Using PBE in GPAW, we search for the biaxial strain in the (0001) plane that gives NaInS2 (R-3m) a density of 3.97 g/cm³, within 0.01 g/cm³. Only the settings -1.2, 0, +1.2 and +2.4 % were available for the calculations.

The first run, at +2.4 %, gives 3.77 g/cm³. The value so far is too low. Since stretching a crystal usually lowers its density, the next setting should lie on the side that corrects this, so we try 0 %, which gives 3.90 g/cm³. The straight line through the last two points meets the target at roughly -1.3 %. At -1.2 %, the closest available setting, the result is 3.96 g/cm³. With this result inside the tolerance, we can stop the search.